This search varies the biaxial strain in the (10-10) plane for SiGe (R-3m). The target is a volume per atom of 22.44 Å³, give or take 0.05 Å³. The calculations use PBE in CP2K 2026.2. Calculations can be done for 0, +1, +2 and +3 % and for no other setting.

The search begins with a run at +3 %, which gives 23.13 Å³.
The current value is too high. The next setting follows from physics, because stretching a crystal usually gives it more volume. We choose +1 %. It yields 22.43 Å³.
This falls within the tolerance of the target value, 22.44 Å³. The search ends after two runs.
An interpolation between the runs puts exactly 22.44 Å³ at roughly +1.03 %.